### Adjusting biaxial strain in the (100) plane to set the volume per atom of Zn3WN4 (Pmn2_1)

The question was at which biaxial strain in the (100) plane the volume per atom of Zn3WN4 (Pmn2_1) reached 12.115 Å³, within 0.020 Å³. It was answered with PET-OMat-S calculations in UPET 0.3.1. Runs were available for -3.6, -2.4, -1.2 and 0 %, and only for these.

The search began at 0 %, which gave 12.607 Å³. It is known that stretching a crystal usually gives it more volume. With the value too high, -1.2 % was chosen next and gave 12.435 Å³. A linear estimate from the last two runs put the target at about -3.4 %. The run was made at -3.6 %, the closest setting available, and gave 12.116 Å³. This lay close enough to 12.115 Å³, and the search was ended after three runs.